## A target mean nearest-neighbour distance for Ta5W3 (P2/m): search over the shear strain between [001] and [010]

The shear strain between [001] and [010] is sought at which the mean nearest-neighbour distance of Ta5W3 (P2/m) reaches 2.7659 Å, within 0.0009 Å. This is answered by calculations with EAM in LAMMPS. No settings other than 0, +1.5, +3 and +4.5 % can be used for the runs.

First, 0 % is tried. It gives 2.7751 Å. Too high a value was returned by the first run. That run had been made at an extreme setting. For this reason the remaining candidates all lie on one side, and +3 % is taken next. The result is 2.7662 Å. The target of 2.7659 Å is met at +3 %, with 2.7662 Å. All together, two runs were needed.